Identification among crystals of space group P3m1 of a crystal with a given volume per atom

Which of 10 crystals of space group P3m1 has a volume per atom of 26.6 Å³, to within 0.5 Å³? Candidates are calculated one after another with rSCAN in GPAW 26.7.0.

Each candidate is listed below with its previously known mean atomic mass.

| candidate | mean atomic mass (u) |
|---|---|
| In3P2N | 70.1 |
| GaAlAs2 | 61.6 |
| ZnBeS2 | 34.6 |
| AlSbAs2 | 74.6 |
| In4Sb2AsP | 101.1 |
| Li2CuHgSb2 | 86.9 |
| MgHgS2 | 72.3 |
| AgSn | 113.3 |
| Al2CS | 24.5 |
| In6SbAs2P3 | 87.8 |

For crystals of space group P3m1, previous results show a tendency for the volume per atom to be larger where the mean atomic mass is higher. This is used to guide the search. The search begins with In4Sb2AsP, for which the calculated volume per atom is 31.0 Å³. With the value too high, AlSbAs2 is chosen next for its lower mean atomic mass of 74.6 u. The calculation returns 29.2 Å³. From the last two results, a linear estimate suggests a mean atomic mass of about 36.3 u. The nearest candidate still available is ZnBeS2, with a mean atomic mass of 34.6 u. It returns 16.9 Å³. Linear estimation from the two latest results points to a mean atomic mass near 66.1 u. The remaining candidate closest to this is In3P2N (70.1 u), for which the result is 22.1 Å³. This lies below the target. With its higher mean atomic mass of 72.3 u, MgHgS2 is calculated next and gives 24.4 Å³. The search ends here without a match. Judging by the results obtained so far and by the rule that guided the search, the crystal sought should have a mean atomic mass between 72.3 u and 74.6 u, yet none of the candidates not yet computed falls within that interval. The closest value found was that of MgHgS2, at 24.4 Å³.